Which of 11 crystals that contain manganese has a minimum optical phonon frequency of 65 cm⁻¹, within 4 cm⁻¹? We calculate the minimum optical phonon frequency one candidate at a time with PBEsol in VASP 6.6.1. The volume per atom of each candidate is known from earlier calculations, as listed below.

```
candidate          volume per atom (Å³)
MnBe2Co (Heusler)                 9.034
MnNiRuGe (F-43m)                 12.565
MnAlNiRh (Pmmm)                  12.619
MnAlCdCu (P4mm)                  14.258
SmMn2Si2 (I4/mmm)                15.651
MnAg2Si (Heusler)                15.416
MnCoRhGe (F-43m)                 12.501
MnNi2Sb (Heusler)                13.292
MnFeNi6 (P4/mmm)                 10.720
Mn4Se3S (P-43m)                  23.445
MnRu2Ge (Heusler)                13.024
```

Guided by earlier results, in which crystals that contain manganese with a larger volume per atom mostly show a lower minimum optical phonon frequency, the search proceeds accordingly. The calculation begins with MnFeNi6 and yields 163 cm⁻¹. The result exceeds the target. Next is SmMn2Si2, with a larger volume per atom of 15.651 Å³, which yields 153 cm⁻¹. This is too high, so a crystal with a larger volume per atom follows: Mn4Se3S (23.445 Å³), giving 65 cm⁻¹. This is the crystal sought, found after three runs.